At what strain along [0001] under uniaxial stress is the volume per atom of InSe (P-6m2) equal to 30.494 Å³, within 0.030 Å³? We settle this with HSE06+D3 calculations in VASP. In this set of calculations, runs are possible at 0, +0.8, +1.6 and +2.4 % and nowhere in between.

We start at 0 % and get 30.061 Å³.

We are too low at the moment. Recall that stretching a crystal usually gives it more volume. Following that, we try +0.8 % next, which gives 30.278 Å³.

From a linear estimate, the target should lie near +1.60 %. The closest setting available is +1.6 %, giving 30.489 Å³.

This is within the tolerance, and no further runs are needed.